# Selecting among crystals that contain silicon by band gap

Which of the 13 crystals that contain silicon has a band gap of 6.906 eV? A result within 0.200 eV is accepted, and the band gap is obtained for each candidate separately from r2SCANh calculations in VASP. The calculations were performed on structures previously relaxed with PBE. Values of mean atomic mass, already available for all candidates, are listed here.

```
candidate          mean atomic mass (u)
SiTe2 (I-42d)                        94
ZrHf2SiO8 (Amm2)                     50
TiSiO4 (P2)                          23
SnSiO4 (P-42_1m)                     35
ZrSiO4 (P-4m2)                       31
Ca2TiSiO6 (Fm-3m)                    25
HfSiO4 (Cmmm)                        45
SiO2 (P6_322)                        20
Si14GeSn (Amm2)                      37
Sc2TiSiO7 (Cm)                       25
SiO2 (P4_2/mnm)                      20
Sc2HfSiO7 (Cm)                       37
Si7Sn (P-43m)                        39
```

Earlier results for crystals that contain silicon show that those with a higher mean atomic mass mostly have a smaller band gap. This is used to guide the choice of the next candidate. A first calculation is made for SnSiO4, giving 3.382 eV. The value lies below the target. A candidate with a lower mean atomic mass is therefore needed, and SiO2 (P6_322), with 20 u, is calculated, giving 6.894 eV. This crystal is therefore the one sought, and the search is ended.